To find where the lattice parameter c of In4SbAs2P (Cmmm) equals 3.89 Å within 0.01 Å, we vary the share of In replaced by Al and calculate each setting with PET-OMat-S in UPET 0.3.1. We compute this quantity only at 0, 25, 50, 75 and 100 %.

A first calculation at 25 % gives 3.91 Å. Being too high, this result needs a second run to indicate the direction. At 0 %, we obtain 4.00 Å. Since the step points in the wrong direction, we reverse and calculate at 75 %, which gives 3.79 Å. Drawing a straight line through the two latest results places the target at about 39 %. At the nearest setting, 50 %, we find 3.89 Å. With this value inside the tolerance around the target of 3.89 Å, the search concludes.

The complete set of runs, in the order we ran them, is as follows.

```
share replaced (%)  c (Å)
25                   3.91
0                    4.00
75                   3.79
50                   3.89
```